Here we search for the biaxial strain in the (0001) plane that gives TaW2MoS8 (P-6m2) an in-plane stress of 2.0 GPa, within 0.2 GPa. Each run is a calculation with GFN1-xTB in tblite. We can only run the calculations at the following settings: -1, -0.5, +0.5 and +1 %. Values in between are not available.

We start at −1 % and get −2.2 GPa. Our result is too low, so we need to move the setting. We know that more stretching needs more tensile stress. That points us to −0.5 %, which gives −1.1 GPa. If we draw a straight line through the last two results, it hits the target at about +0.91 %. We run the nearest available setting, +1 %, and get 2.1 GPa. We have hit the target of 2.0 GPa closely enough, so no more runs are needed. In total the search took three runs.